**A wanted mean nearest-neighbour distance among crystals that contain strontium**

Among 9 crystals that contain strontium, I want one whose mean nearest-neighbour distance is 1.76 Å, within 0.02 Å. I run MACE-MPA-0+D3(BJ) in MACE, one candidate after another.

Known mean atomic mass for all candidates:

```
candidate   structure  mean atomic mass (u)
BaSr2Ti3O9     P4/mmm                 40.01
SrSc2HfO6        Imm2                 45.20
Sr2ZrPbO6        Amm2                 56.97
BaSrHfTiO6   P4_2/mmc                 54.73
SrAl2PbO6       I-42m                 44.48
SrHgPBr          Pmm2                 99.77
Sr2ZrHfO6        Pmna                 54.09
SrBiS2F        P4/nmm                 75.94
SrC2           I4/mmm                 37.21
```

Among crystals that contain strontium, a higher mean atomic mass has mostly gone with a larger mean nearest-neighbour distance in earlier results. This guides my choice.

I begin with SrHgPBr and get a mean nearest-neighbour distance of 2.76 Å.

Too high. Moving to a lower mean atomic mass, the next choice is BaSr2Ti3O9 (40.01 u), which yields 2.13 Å.

That is above the target. Next is SrC2, with a lower mean atomic mass of 37.21 u. Result: 1.75 Å.

This crystal meets the target. Done after three runs.